## Searching crystals that contain germanium for a target Young's modulus

The search covers 15 crystals that contain germanium and seeks a Young's modulus of 73 GPa, within 6 GPa, using PET-OMat-S in UPET for one candidate after another.

The table below lists the formation energy for each candidate, taken from earlier calculations.

```
candidate    structure  formation energy (eV/atom)
CoPdSiGe          P4mm                      -0.291
V2Pd2Si3Ge          Pm                      -0.342
HfTiSiGe            Pm                      -0.671
MnCo2CuGe2       P-3m1                      -0.118
TiVNiGe         Pmn2_1                      -0.319
HfV3Si3Ge           Pm                      -0.403
TiTaSiGe        Pmn2_1                      -0.330
Si3GeSn4           R3m                       0.194
Ru4Si3Ge            Pm                      -0.466
Ge7Sn3            Imm2                       0.040
HfTiGe2           R-3m                      -0.525
Ti2Ta2Si3Ge         Pm                      -0.348
GeSnSeS            R3m                      -0.319
Ti3Ni3SiGe2      P-62m                      -0.690
Ti2V2Si3Ge          Pm                      -0.514
```

For crystals that contain germanium, earlier results link a higher formation energy to a lower Young's modulus in most cases. The choice of the next candidate follows this trend. The first candidate is Ru4Si3Ge. Its Young's modulus is 252 GPa. The value is too high, so Si3GeSn4, with a higher formation energy of 0.194 eV/atom, comes next and gives 52 GPa. The last two results, joined by a straight line, point to a formation energy of about 0.125 eV/atom. Ge7Sn3 (0.040 eV/atom) lies nearest and gives 80 GPa. The search ends without a match. The results so far and the rule that guides the search place the wanted crystal at a formation energy between 0.040 eV/atom and 0.194 eV/atom, but no untried candidate falls in that range. The closest result belongs to Ge7Sn3, at 80 GPa.